At which share of Lu replaced by In does the lattice parameter a of LuAlO3 (R3c) come to 5.2136 Å, within 0.0040 Å? Calculations with r2SCAN in VASP are used to answer this. Only the following settings can be computed: 0, 25, 50, 75 and 100 %.

The initial run is at 75 %. It gives 5.1650 Å.

This is below the target, and one run does not show which direction raises it, so a second run is made at 50 %. It gives 5.1845 Å.

The change was in the right direction but too small. A run further on, at 25 %, gives 5.2041 Å.

Moving further in the same direction to 0 % gives 5.2219 Å.

The target of 5.2136 Å lies between the results for the neighbouring settings 0 % and 25 %. Neither result is within the tolerance, so the search ends without a match. The closest is 0 % at 5.2219 Å, and linear interpolation places the target near 12 %.